At which biaxial strain in the (10-10) plane does the minimum direct gap of Mg2Zn2SeS3 (P3m1) reach 1.75 eV, within 0.02 eV? Calculations with PBEsol in VASP answer this. We are restricted to the settings 0, +0.8, +1.6 and +2.4 %, since these are the only ones for which calculations can be run.

We begin at 0 % and obtain 1.95 eV. A value that is too high at the very edge of the range leaves only one side to search. Of the settings on that side, +0.8 % comes next. It gives 1.85 eV. By a linear estimate from the two latest runs the target lies at about +1.60 %, so the next run is made at +1.6 %, the nearest setting available. It gives 1.74 eV. This is close enough to the target, and no further run is needed.